### Search for the strain along [001] under uniaxial stress at which Al2CoIr (P4/mmm) reaches a given mean nearest-neighbour distance

At which strain along [001] under uniaxial stress does the mean nearest-neighbour distance of Al2CoIr (P4/mmm) reach 2.5092 Å, within 0.0005 Å? Calculations with PBEsol in VASP 6.6.1 answer this. Only the settings 0, +1.2, +2.4 and +3.6 % are available for runs.

Run 1 at 0 %: 2.4982 Å. With the value too low, the search moves toward +2.4 % because stretching a crystal usually moves its atoms apart. That run gives 2.5058 Å. From a straight line through the last two results, the target lies near +3.5 %. At +3.6 %, the closest available setting, the result is 2.5092 Å. With this result inside the tolerance, the search for 2.5092 Å is complete.